# A worked search: maximum zone-centre phonon frequency without LO shift across crystals that contain gallium

The task is to find which of 14 crystals that contain gallium has a maximum zone-centre phonon frequency without LO shift of 1055 cm⁻¹, within 20 cm⁻¹. We shall calculate the maximum zone-centre phonon frequency without LO shift with SevenNet-l3i5 in SevenNet, taking one candidate after another.

Before we start, here is the mean atomic mass of each candidate, which is known in advance.

```
candidate     structure  mean atomic mass (u)
Al2GaBAs4            Cm                  54.3
MgGa3InCdO8         R3m                  42.0
ScGa2InS6         P-3m1                  49.2
Y2Sc5GaN8        P4/mmm                  36.5
Sc4GaN5          I4/mmm                  32.0
Ga5BiSb4            R3m                 104.5
GaN           rock salt                  41.9
TiZnGaIr          F-43m                  93.8
GaInSb2            C222                 107.0
ScAlGaN3           Imm2                  30.6
GaGeSbS4          I-4m2                  56.1
KGaSiO4            P6_3                  28.7
Ga2In3Sb3As2        R3m                  99.9
GaIn4As4P           R3m                  86.0
```

For crystals that contain gallium, earlier results suggest that the maximum zone-centre phonon frequency without LO shift is mostly lower where the mean atomic mass is higher. This is our guide in choosing the next candidate.

1. We start with GaInSb2, whose maximum zone-centre phonon frequency without LO shift comes out as 126 cm⁻¹.
2. Too low. Following the rule of thumb, we move to a lower mean atomic mass and try KGaSiO4 (28.7 u), which gives 1047 cm⁻¹.

That is within the tolerance. KGaSiO4 has the required value, 1047 cm⁻¹, found in two runs.